Which thickness of a hydrogen-capped film with (110) faces puts the minimum direct gap of SiGe (zinc blende) at 0.77 eV, allowing 0.04 eV either way? Runs with PBEsol in VASP provide the answer. The calculations could be run only at 3.9, 7.8, 11.8 and 15.7 Å.

The search begins at 11.8 Å, which gives 0.89 eV.

The value is too high. One run cannot tell us the direction, so we try 3.9 Å next. The result is 2.09 eV.

The last step went the wrong way. So the next run is at 15.7 Å, on the other side. It gives 0.78 eV.

That counts as a match for 0.77 eV. The search stops after three runs.